**Worked example: a target band gap among crystals with the cubic perovskite structure that contain iodine**

Exercise: which of 9 crystals with the cubic perovskite structure that contain iodine has a band gap of 2.95 eV, within 0.10 eV? The band gap is calculated with r2SCAN in VASP, one candidate at a time. From earlier calculations, the candidates have the following values of volume per atom.

```json
[
  {"candidate": "SrTlI3", "volume per atom (Å³)": 51.47},
  {"candidate": "NaCaI3", "volume per atom (Å³)": 45.98},
  {"candidate": "RbCdI3", "volume per atom (Å³)": 42.15},
  {"candidate": "KZnI3", "volume per atom (Å³)": 37.02},
  {"candidate": "NaSnI3", "volume per atom (Å³)": 47.70},
  {"candidate": "NaMgI3", "volume per atom (Å³)": 38.79},
  {"candidate": "NaCdI3", "volume per atom (Å³)": 41.46},
  {"candidate": "NaSrI3", "volume per atom (Å³)": 52.37},
  {"candidate": "RbZnI3", "volume per atom (Å³)": 37.47}
]
```

For crystals with the cubic perovskite structure that contain iodine, earlier results show that those with a larger volume per atom mostly have a larger band gap, so the choice follows volume per atom.

First, NaSnI3. Its band gap comes out as 0.42 eV.

Too low, so the next pick has a larger volume per atom: NaSrI3, 52.37 Å³, giving 3.10 eV.

Linear estimate from the last two results: a volume per atom of about 52.11 Å³. The closest remaining candidate is SrTlI3, at 51.47 Å³. It gives 2.91 eV.

The search ends here: this crystal is the one sought, after three runs.